The aim is to find the biaxial strain in its plane for which GaInSeS (single layer) has a film height of 5.002 Å, with a tolerance of 0.008 Å. Each run is a calculation with r2SCAN+D4 in VASP. Keep in mind that runs exist for -1.5, 0, +1.5 and +3 % only.

Starting at +3 %, we obtain 4.885 Å. With the first run at the edge of the range and its value too low, there is just one direction left. We continue with 0 % and obtain 5.000 Å. This is within the tolerance, so the search stops here.